On the strain along [100] under uniaxial stress required for a given mean nearest-neighbour distance in GaCu6Pb (Pmm2)

The aim is to find the strain along [100] under uniaxial stress at which GaCu6Pb (Pmm2) has a mean nearest-neighbour distance of 2.542 Å, to within 0.001 Å. Calculations were carried out with PBEsol in VASP 6.6.1. Results can be obtained at -3, -2, -1 and 0 %, but not at intermediate or further settings.

At 0 %, the initial calculation yields 2.545 Å.

So far the value is too high. It is known that stretching a crystal usually moves its atoms apart. The search therefore continues with -1 %, and the result is 2.542 Å. This value meets the target within the tolerance, and the search is therefore complete.